Using PBEsol in VASP, we searched for the biaxial strain in the (0001) plane at which the electronic permittivity of KLiTa2O6 (R3) equalled 5.01 within 0.01. Calculations were limited to the settings -1.5, -0.75, 0, +0.75 and +1.5 %.

The first run, at 0 %, gave 5.08. Too high, but one run alone did not reveal which way to move. A run at −0.75 % followed and gave 5.11.

Treating the last two results as lying on a straight line gave an estimate of about +1.75 %, so the next run was made at +1.5 %, yielding 5.02. The result was close enough to 5.01, within the tolerance, and the search stopped here.